### Finding a target effective hole mass among crystals that contain carbon

The aim was to find which of 9 crystals that contain carbon had an effective hole mass of 3.4 mₑ, within 0.1 mₑ. The effective hole mass was calculated for one candidate at a time with LDA in SIESTA. Before these calculations, all structures were relaxed with PBEsol.

The table below lists the minimum direct gap of the candidates, taken from earlier calculations.

```
candidate,structure,minimum direct gap (eV)
ScInC3N6,R3c,2.613
GeC,R-3m,1.797
AlInC3N6,R3c,2.263
BaCO3,Pnma,4.354
InBiC3N6,R3c,2.611
Si2PbC3,P6_3mc,1.494
TiSi3C4,P-4m2,1.302
Si3SnC4,Amm2,1.289
TiSiC2,R3m,1.319
```

Earlier results for crystals that contain carbon showed that those with a larger minimum direct gap mostly had a larger effective hole mass. This guided the choice of candidates. The search began with AlInC3N6, whose effective hole mass came out as 1.7 mₑ. The result was below the target, and the next candidate was chosen with a larger minimum direct gap. This was BaCO3 (4.354 eV), which gave 3.4 mₑ. The value was within the tolerance, so this crystal was taken as the result of the search.